### Finding a crystal among crystals that contain palladium that has the wanted density

Which of these 15 crystals that contain palladium has a density of 9.434 g/cm³, within 0.200 g/cm³? The density is calculated with PBE in CP2K 2026.2, one candidate at a time. Here is the mean atomic mass of every candidate, known beforehand:

```
candidate	structure	mean atomic mass (u)
BaPd2As2	P4/mmm	100.00
Li2AlPd	F-43m	36.82
AlNiPdBi	Pmn2_1	100.27
Pd3PtSi4	P4mm	78.34
PdPtSi2	Pmc2_1	89.42
VCo2PdSi2	P2_1/m	55.23
CaHfPd4P4	C2/m	76.81
La2Pd3IrGe4	P4mm	107.98
HfPdSi	Pnma	104.33
LiMgCdPd	F-43m	62.52
PdGe	Pnma	89.53
AgAuPd6Sn4	P-3m1	118.18
CoPd	R-3m	82.68
Pd3PtSi4	Pm	78.34
SrPd2AsP	P4mm	81.27
```

In earlier results for crystals that contain palladium, the ones with a higher mean atomic mass have mostly had a higher density too. We use this to pick the next candidate.

First up is AgAuPd6Sn4. Its density comes out at 10.770 g/cm³. The result is above the target, so the next candidate should have a lower mean atomic mass. HfPdSi, with 104.33 u, comes out at 10.652 g/cm³. Since that is too high, we pick PdGe, whose mean atomic mass is lower at 89.53 u. Its result is 8.826 g/cm³. The result is below the target, so the next candidate should have a higher mean atomic mass. BaPd2As2, with 100.00 u, comes out at 7.271 g/cm³. BaPd2As2 didn't behave as the rule of thumb suggests, and the result drifted from the target. Other factors besides the mean atomic mass matter here, and we keep going. Since that is too low, we pick AlNiPdBi, whose mean atomic mass is higher at 100.27 u. Its result is 9.342 g/cm³. That matches the target of 9.434 g/cm³, so the search ends here.